The task is to find which of 10 crystals that contain tellurium has an effective hole mass of 0.205 mₑ, within 0.050 mₑ. The effective hole mass is calculated for one candidate at a time with rev-vdW-DF2 in Quantum ESPRESSO 7.5.

The table below lists the band gap of the candidates, taken from previous calculations.

```
candidate,structure,band gap (eV)
WMo3Te6Se2,Cm,0.674
Ge5Sn3TeSe7,Pm,0.554
Y2Ge2Te5,P-3m1,0.923
As4Te3S3,Cm,0.373
Mg2Al2Te2S3,P-3m1,2.026
Mo2TeSe3,P3m1,0.648
Si2Sb2Te3S3,P1,0.647
In6TeSe2S3,Cm,0.333
La2Te2S,R-3m,0.899
Ge4Te3Se,Pm,0.329
```

Earlier results for crystals that contain tellurium show that those with a larger band gap mostly have a larger effective hole mass. This trend guides the choice of candidates here.

1. The first calculation, for La2Te2S, yielded 1.493 mₑ.
2. The value lies above the target. The next calculation was for In6TeSe2S3, which has a smaller band gap (0.333 eV), and the result was 0.128 mₑ.
3. Drawing a straight line through the previous two results pointed to a band gap of about 0.365 eV. Among those left, As4Te3S3 (0.373 eV) was closest. Its result was 0.293 mₑ.

The search ends here without a match. On the results so far and the rule that guided the search, the wanted crystal should have a band gap between 0.333 eV and 0.373 eV, yet none of the untried candidates falls in that range. The closest result was that of In6TeSe2S3, at 0.128 mₑ.